Screening crystals of space group C222_1 for a chosen density

The target is a density of 4.290 g/cm³, within 0.080 g/cm³. The candidates are 11 crystals of space group C222_1. Each is calculated in turn with PET-MAD-S 1.6 in UPET 0.3.1.

The table below lists the known mean atomic mass of each candidate.

```
candidate,mean atomic mass (u)
SnSiO4,35
In3As2P,88
GaPO4,27
Si2C,23
MgZnHgTe3,112
AlGa2Sb2As,81
AlGaInSb2P,81
Si2Ge3Sn,65
AlGaInAs3,73
Si4GeSn,51
BaSrSi4,56
```

Earlier results for crystals of space group C222_1 show a pattern. Those with a higher mean atomic mass mostly have a higher density. This guides the choice.

1. The first candidate is MgZnHgTe3. Its density comes out as 5.745 g/cm³.
2. The value is too high. We choose Si2Ge3Sn, whose mean atomic mass is lower, at 65 u. It returns 4.612 g/cm³.
3. Draw a straight line through the last two points. It meets the target near a mean atomic mass of 52 u. Si4GeSn is closest, at 51 u, and yields 3.689 g/cm³.
4. A straight line through the last two results puts the target at a mean atomic mass of about 60 u. Among those left, BaSrSi4 comes nearest, at 56 u. It gives 3.841 g/cm³.

Result: no crystal found. According to the rule that guided the search, the mean atomic mass should fall between 56 u and 65 u. The untried candidates all lie outside this range. The nearest value came from Si2Ge3Sn, with 4.612 g/cm³. In total, four runs were made.